### Biaxial strain in the (10-10) plane as a control parameter for the minimum direct gap of Zn2Cd5Se6S (R3m)

The aim here is to find the biaxial strain in the (10-10) plane at which the minimum direct gap of Zn2Cd5Se6S (R3m) equals 0.818 eV to within 0.020 eV. The calculations use PBE as implemented in SIESTA. The structures were taken from an earlier relaxation with PBEsol. Calculations are available only at 0, +1.5, +3 and +4.5 %.

At +3 %, the starting point, the value is 0.541 eV. Since the result is too low and its dependence on the setting is not yet known, a second run follows at 0 %. It yields 0.823 eV. The value falls within the tolerance, which ends the search after two runs. Interpolation between the runs places the exact value of 0.818 eV at about +0.05 %.